For GaAlSb2 (P3m1), we want the share of Sb replaced by As that gives a lattice parameter a of 4.0288 Å within 0.0200 Å. Calculations with PET-MAD-S 1.6 in UPET 0.3.1 settle this. The set of possible settings is limited to 0, 25, 50, 75 and 100 %.

Our first run is at 50 %. It yields 4.1596 Å. We are above the target and cannot yet tell which way to move, so we run at 25 %. The result is 4.2499 Å. A straight line through the two latest results hits the target at about 86 %. The closest setting is 75 %, with a result of 4.0796 Å. A linear estimate from the last two runs puts the target near 90 %. We run at 100 %, the closest setting available, and get 4.0012 Å. The search stops without a setting that hits 4.0288 Å within the tolerance. The results for the neighbouring settings 75 % and 100 % bracket the target, and 100 % is the closer of the two, at 4.0012 Å. A linear estimate places the target at roughly 91 %.